For YSc2InO6 (R32), the pressure is varied until the minimum direct gap reaches 2.35 eV within 0.01 eV. All runs use PBE in VASP 6.6.1. The crystal structures were relaxed beforehand with a different method, PBEsol. Calculations can be performed at 0, 4, 8 and 16 GPa only.

The initial run is made at 0 GPa and gives 2.29 eV.
Only settings on one side of the first run remain, since that run sat at the end of the range and fell below the target. Running 4 GPa gives 2.32 eV.
The linear estimate from the last two runs is about 8.0 GPa. The run at 8 GPa, the closest available setting, gives 2.35 eV.
The target of 2.35 eV is met within the tolerance after three runs.